### Crystals of space group Pm screened for longitudinal speed of sound

The target is a longitudinal speed of sound of 8.959 km/s, within 0.100 km/s. The candidates are 12 crystals of space group Pm. They are calculated one after the other with MACE-MPA-0 in MACE 0.3.16.

The table lists the mean atomic mass of each candidate, which is already known:

\begin{tabular}{lr}
\hline
candidate & mean atomic mass (u) \\
\hline
PtIr3Si2Ge2 & 121.6 \\
TiAl3N4 & 23.1 \\
Si4Ge3Sn2Pb2C5 & 65.1 \\
Al4CoNiPt2 & 77.0 \\
ZrTiNb2O8 & 37.7 \\
MgZnCdHgSe4 & 89.8 \\
HfTi2IrSi4 & 72.3 \\
PtIr2RuSi4 & 99.1 \\
Y2Ti4AgAuO12 & 43.3 \\
IrRu2MoO8 & 51.5 \\
NiPdRu2Si4 & 59.9 \\
Zr3Nb2Cr3N8 & 45.5 \\
\hline
\end{tabular}

Among crystals of space group Pm, those with a higher mean atomic mass mostly have a lower longitudinal speed of sound. We use this trend to choose the next candidate.

For the first candidate, Si4Ge3Sn2Pb2C5, the longitudinal speed of sound is 4.417 km/s. The value falls short. A lower mean atomic mass should help, so TiAl3N4 (23.1 u) is next. It gives 8.927 km/s. This crystal is the one we were looking for. The search ends after two runs.